The task is to find the biaxial strain in the (001) plane at which the density of SrTi2PbO6 (P4/mmm) reaches 6.45 g/cm³, within 0.02 g/cm³, using PBE calculations in the unnamed code. Runs are possible at -2.4, -1.2, 0, +1.2 and +2.4 % only, so the answer has to be one of these settings.

The first run, at 0 %, gives 6.55 g/cm³. With the value too high, the choice of the next setting follows from the fact that stretching a crystal usually lowers its density. It is +2.4 %, with a result of 6.35 g/cm³.

Drawing a straight line through the last two results puts the target at about +1.2 %. Of the available settings, +1.2 % is nearest, and it gives 6.45 g/cm³. With this value inside the tolerance, the search stops after three runs.